Which of the crystals that contain zirconium has the wanted mean nearest-neighbour distance

Which of 12 crystals that contain zirconium has a mean nearest-neighbour distance of 1.955 Å, within 0.030 Å? To find out, I calculated the mean nearest-neighbour distance for one candidate at a time. I used PBEsol in VASP 6.6.1.

The following table gives the mean atomic mass of each candidate, which is already known.

```json
[
  {"candidate": "BaZrNbPbO6 (Pmm2)", "mean atomic mass (u)": 62.5},
  {"candidate": "CaZrTiPbO6 (Amm2)", "mean atomic mass (u)": 48.2},
  {"candidate": "KCaZrTaO6 (F-43m)", "mean atomic mass (u)": 44.7},
  {"candidate": "ZrW2Si2 (I4/mmm)", "mean atomic mass (u)": 103.0},
  {"candidate": "ZrAl2PbO6 (Imm2)", "mean atomic mass (u)": 44.8},
  {"candidate": "ZrHf2TiWN5 (Imm2)", "mean atomic mass (u)": 75.0},
  {"candidate": "Zr5VC4 (P-3m1)", "mean atomic mass (u)": 55.5},
  {"candidate": "ZrGa3 (Cu3Au type)", "mean atomic mass (u)": 75.1},
  {"candidate": "ZrTiSeS3 (Amm2)", "mean atomic mass (u)": 52.4},
  {"candidate": "ZrHfTiSiO8 (Imm2)", "mean atomic mass (u)": 39.5},
  {"candidate": "Zr3Ti2N5 (I4/mmm)", "mean atomic mass (u)": 43.9},
  {"candidate": "Zr2TaGe6 (C222)", "mean atomic mass (u)": 88.8}
]
```

Among crystals that contain zirconium, a higher mean atomic mass mostly goes with a larger mean nearest-neighbour distance. This is known from earlier results. It helps us choose the next candidate. For the first run, I chose BaZrNbPbO6. Its calculated mean nearest-neighbour distance is 2.169 Å. This result is too high. So the next candidate should have a lower mean atomic mass. I chose ZrAl2PbO6, with a mean atomic mass of 44.8 u. It gives 1.966 Å. The target of 1.955 Å is met within the tolerance. The search over crystals took two runs.